Finding the pressure that gives Ni2Cu3Pd4Sn3 (P3m1) the wanted lattice parameter c

Using PBEsol in VASP, we look for the pressure at which the lattice parameter c of Ni2Cu3Pd4Sn3 (P3m1) equals 10.532 Å to within 0.006 Å. Keep in mind that calculations are available only at 0, 2, 4 and 6 GPa, so the answer has to be one of these settings.

We start at 0 GPa and obtain 10.654 Å.

So far the result is too high. Recall that pressure usually shortens the lattice parameters. Following that, we try 2 GPa next and obtain 10.611 Å.

The linear estimate through the last two runs is about 5.7 GPa. At 6 GPa, the nearest setting available, the result is 10.533 Å.

That is within the tolerance, which ends the search after three runs.

All runs discussed so far are collected below in the order in which they were made.

| pressure (GPa) | c (Å) |
|---|---|
| 0 | 10.654 |
| 2 | 10.611 |
| 6 | 10.533 |